### Finding the share of Sb replaced by As that gives InSb (zinc blende) a chosen mean nearest-neighbour distance

Suppose we want the mean nearest-neighbour distance of InSb (zinc blende) to be 2.7660 Å, within 0.0060 Å. At which share of Sb replaced by As does this happen? We find out through calculations with PET-OMat-S, run in UPET 0.3.1. Only 0, 25, 50, 75 and 100 % are available as settings for the runs, and any answer must be chosen from among them.

To get started, we calculate at 50 % and obtain 2.7490 Å.

This is too low, but from a single run we cannot yet tell which way to go, so we make a second run at 25 %. It gives 2.7776 Å.

The search stops at this point because the target 2.7660 Å falls between the results of the neighbouring settings 25 % and 50 %, and both lie outside the tolerance. The closer one is 25 %, giving 2.7776 Å. Interpolating along a straight line between the two results places the target at about 35 %.